### GeSn (zinc blende): finding the biaxial strain in the (110) plane that gives the wanted density

I wanted the biaxial strain in the (110) plane at which GeSn (zinc blende) has a density of 5.86 g/cm³, to within 0.01 g/cm³. To find it, I ran LDA in GPAW 26.7.0. I have -2.25, -1.5, -0.75 and 0 % to choose from when setting up runs, and nothing in between.

I began with -2.25 % and got 5.91 g/cm³. The result so far is too high. Since stretching a crystal usually lowers its density, I moved to -1.5 %, which gives 5.86 g/cm³. Done: -1.5 % gives 5.86 g/cm³, which is within tolerance, after two runs in total.